Among 11 crystals of space group C2, we look for one with a formation energy of -1.1859 eV/atom, to within 0.1000 eV/atom. Each candidate is calculated in turn with PBEsol, using VASP 6.6.1.

From earlier calculations we already know the volume per atom of every candidate. They are collected here.

| candidate | volume per atom (Å³) |
|---|---|
| Ga2In4As5N | 23.74 |
| NaLiAl2Si4O12 | 10.01 |
| Al2B3N5 | 7.54 |
| AlAgSiTe2Se2 | 26.79 |
| AlGaCu2Se2O2 | 15.69 |
| Ag2HgSnSe2S2 | 25.58 |
| ZrHf5N2 | 16.99 |
| Te8S | 30.69 |
| Lu2TaNbO8 | 11.74 |
| Al8Cu3Ir | 14.77 |
| Al3InHg2Te8 | 32.56 |

Among crystals of space group C2, a larger volume per atom has mostly gone with a higher formation energy in earlier results. We use this to decide which candidate to try.

The first candidate is Ga2In4As5N, and its formation energy comes out as -0.1290 eV/atom. The result exceeds the target. Next comes AlGaCu2Se2O2, with a smaller volume per atom of 15.69 Å³, and it gives -0.9516 eV/atom. Treating the last two results as lying on a straight line, we expect the target near a volume per atom of 13.40 Å³. We take Al8Cu3Ir, whose volume per atom of 14.77 Å³ is closest, and get -0.3058 eV/atom. Al8Cu3Ir did not behave as the rule of thumb predicts, since its result moved away from the target. So the volume per atom is not everything, and we continue. Since the value is too high, we pick a candidate with a smaller volume per atom. That is Al2B3N5, at 7.54 Å³, which yields -1.1972 eV/atom. This is the crystal we were looking for, and the search ends here.